# Pressure as a handle on the lattice parameter a of Hf2Nb2VC5 (R3m)

In this exercise, the pressure is varied until the lattice parameter a of Hf2Nb2VC5 (R3m) lies within 0.0008 Å of 3.1436 Å. The lattice parameter a is calculated with PBEsol in VASP 6.6.1. Keep in mind that calculations are possible at 0, 1.5, 3 and 4.5 GPa only.

Starting at 0 GPa, the result is 3.1545 Å. So far the result is too high, and it is known that pressure usually shortens the lattice parameters. The search therefore continues with 1.5 GPa and obtains 3.1492 Å. The last two runs, joined by a straight line, point to about 3.1 GPa. At 3 GPa, the nearest setting available, the result is 3.1439 Å. This result lies within the tolerance, and the search ends here.